Which of the crystals of space group R3 has the wanted longitudinal speed of sound

The aim is to identify, among 12 crystals of space group R3, a crystal with a longitudinal speed of sound of 4.865 km/s within 0.100 km/s, calculating the longitudinal speed of sound of one candidate after another with PET-OMat-S in UPET 0.3.1.

The candidates are listed below together with their known mean atomic mass.

| candidate | mean atomic mass (u) |
|---|---|
| Al4Co3Ni | 42.9 |
| Cr2AlGaO6 | 29.7 |
| Al2FeBiO6 | 41.5 |
| Mg2ZrSnS6 | 45.1 |
| AlFeBi2O6 | 59.7 |
| ScFe2BiO6 | 46.2 |
| Li2TaSbO6 | 41.3 |
| TiFe2RuO6 | 35.7 |
| Ru4SiC3 | 58.5 |
| Si5SnC6 | 27.6 |
| HfFe2PbO6 | 59.3 |
| Fe2SnPbO6 | 53.4 |

Among crystals of space group R3, a higher mean atomic mass has generally gone together with a lower longitudinal speed of sound in earlier results, which helps to decide which candidate to try. The search opens with Fe2SnPbO6, for which the result is 5.303 km/s. The value is too high, which points to a higher mean atomic mass. The next choice, HfFe2PbO6 at 59.3 u, yields 5.052 km/s. As the result is too high, the search moves to a higher mean atomic mass and takes AlFeBi2O6 (59.7 u), which comes out at 4.831 km/s. This result lies within the tolerance, and the crystal is the one sought.